Using VASP with PBEsol, we searched for the strain along [001] under uniaxial stress that brought the band gap of NiWO4 (P2/c) to 0.271 eV, within a tolerance of 0.005 eV. Only the settings -1.5, -0.75, 0, +0.75 and +1.5 % were available for the calculations.

We started at 0 % and obtained 0.317 eV. With the value above the target and only one run available, the direction was unknown. A second run at −1.5 % gave 0.359 eV. A linear estimate based on the last two runs gave about +1.64 %, and the next calculation was made at the nearest setting, +1.5 %. It gave 0.268 eV. The result was accordingly accepted as matching the target of 0.271 eV, and the search was stopped.

All runs described above are listed below in the order in which they were carried out.

| strain (%) | band gap (eV) |
|---|---|
| 0 | 0.317 |
| −1.5 | 0.359 |
| 1.5 | 0.268 |